Locating the pressure that sets the mean nearest-neighbour distance of SiC (wurtzite)

The question was at which pressure the mean nearest-neighbour distance of SiC (wurtzite) comes to 1.8794 Å, within 0.0010 Å. We answered it with r2SCAN calculations in VASP. No setting other than 0, 2, 4 and 6 GPa is accessible to the calculations.

We started at 6 GPa and obtained 1.8666 Å. So far the result is too low. It is known that pressure usually brings the atoms closer together. The search therefore moves to 2 GPa. There the value is 1.8768 Å.

The direction was right, but the step too small. We therefore continued to 0 GPa and obtained 1.8822 Å. No available setting meets the tolerance. The results for 0 GPa and 2 GPa, two adjacent settings, lie on either side of 1.8794 Å. The better of these is 2 GPa, giving 1.8768 Å. Interpolating linearly between them, the target would be reached at about 1.0 GPa.

The table that follows reports each run in the order of calculation.

```
pressure (GPa),mean nearest-neighbour distance (Å)
6,1.8666
2,1.8768
0,1.8822
```